**Shortest interatomic distance of crystals of space group Pm-3n: screening for a target value**

Which of 10 crystals of space group Pm-3n has a shortest interatomic distance of 2.585 Å, within 0.020 Å? The shortest interatomic distance is calculated with PBEsol in the unnamed code, one candidate at a time. The candidates are listed with their known mean atomic masses:

\begin{tabular}{lr}
\hline
candidate & mean atomic mass (u) \\
\hline
Nb3Al & 76 \\
AlN & 20 \\
MgO & 20 \\
Nb3Au & 119 \\
Ge & 73 \\
Cr3Ru & 64 \\
Mo3Ge & 90 \\
V3Ge & 56 \\
Nb3Ga & 87 \\
GaAs & 72 \\
\hline
\end{tabular}

In earlier results for crystals of space group Pm-3n, the shortest interatomic distance is mostly larger where the mean atomic mass is higher. This was taken as a guide for the search among crystals of space group Pm-3n.

First run, Cr3Ru: shortest interatomic distance 2.286 Å. This is too low, so a crystal with a higher mean atomic mass is taken next: Mo3Ge, with 90 u. It gives 2.454 Å. From a straight line through the latest two points, a mean atomic mass of about 110 u is expected. Nb3Au (119 u) is calculated next: 2.587 Å. This result meets the target of 2.585 Å, so the crystal sought has been found, after three runs.